Which biaxial strain in the (100) plane puts the density of Na2PtH4 (I4/mmm) at 4.8 g/cm³, allowing 0.1 g/cm³ either way? Runs with PET-OMAD-S in UPET 0.3.1 provide the answer. Runs were possible at a fixed set of values, namely -3, -1.5, 0, +1.5 and +3 %.

We start at 0 %. The result is 4.5 g/cm³.

The result is too low. Basic physics says that stretching a crystal usually lowers its density. This makes -3 % the sensible next setting. It returns 4.8 g/cm³.

This meets the target closely enough, and the search ends.